# Target volume per atom of AlGaIn2O6 (R3) and the corresponding biaxial strain in the (0001) plane

A volume per atom of 11.062 Å³, within 0.020 Å³, was sought for AlGaIn2O6 (R3) by varying the biaxial strain in the (0001) plane. All runs were performed with PBEsol in Quantum ESPRESSO. The settings available for the runs are limited to 0, +1, +2 and +3 %.

The first run, at 0 %, gave 10.819 Å³. The result up to this point was too low. This, together with the fact that stretching a crystal usually gives it more volume, led to +1 % being calculated next, and 10.946 Å³ was obtained. According to a straight line through the two latest results, the target lies at about +1.9 %. At +2 %, the nearest possible setting, 11.076 Å³ was obtained. The target of 11.062 Å³ was thus met within the tolerance, and no further runs were made.